The question is which of 12 crystals that contain zinc has a shear modulus of 8 GPa, within 1 GPa. I calculated candidates one at a time using PET-OMat-S in UPET 0.3.1. The table below gives the volume per atom of each candidate, taken from earlier calculations.

| candidate | structure | volume per atom (Å³) |
|---|---|---|
| ZnNiCuPd | F-43m | 12.86 |
| ZnCdBi4 | F222 | 33.91 |
| MgZnO2 | P4/nmm | 9.94 |
| TiZn2 | I4/mmm | 15.23 |
| DyLuZn17 | R3m | 15.97 |
| Zn5NiO6 | P3m1 | 12.36 |
| Zn2Cu5 | C2/m | 12.47 |
| Mg2ZnTeSe2 | Immm | 22.26 |
| MgZn3Se4 | Pm-3m | 19.80 |
| ZnHgTeSe | Pmm2 | 30.01 |
| MgZn3C4N8 | C2 | 13.79 |
| LiZnAsO4 | I-4 | 13.44 |

I chose the next candidate using a trend from earlier results for crystals that contain zinc: where the volume per atom is larger, the shear modulus is mostly lower. The search starts at Zn5NiO6, whose shear modulus is 34 GPa. Above the target, so I went to a larger volume per atom. Mg2ZnTeSe2 (22.26 Å³) gives 33 GPa. To bring the value down I chose ZnCdBi4, with a larger volume per atom (33.91 Å³). It gives 8 GPa. This crystal fits the target within the tolerance, and I stopped the search after three runs.